The aim is to find the biaxial strain in the (001) plane that brings the strain normal to the plane of VPd3 (I4/mmm) to 1.34 % with a tolerance of 0.30 %. Calculations are carried out at the PBEsol level in VASP. The search is restricted to the discrete settings -2.4, -1.2, +1.2 and +2.4 %.

The first calculation, at +1.2 %, gives −1.36 %.

The present value is too low. Because a crystal that is stretched in a plane usually gets thinner across it, the appropriate next setting is −1.2 %, and this yields 1.45 %. The result agrees with 1.34 % to within the tolerance, so the search ends here, after two runs in total.